**Tuning the minimum direct gap of Nb2O5 (C2/m) by strain along [100] under uniaxial stress**

This section finds, by rSCAN calculations in VASP 6.6.1, the strain along [100] under uniaxial stress at which the minimum direct gap of Nb2O5 (C2/m) comes within 0.010 eV of 3.271 eV. Lattice parameters and atomic positions come from an earlier relaxation with PBEsol. Calculations are available only at -1, 0, +1 and +2 %.

The search begins at +1 % with a result of 3.195 eV.

The value falls short of the target. One run does not show which way to go, so the next is at +2 %, giving 3.119 eV.

A straight line through the last two runs reaches the target at about 0.0 %. The nearest available setting is 0 %, which gives 3.272 eV.

This meets the target within the tolerance. No further runs were made.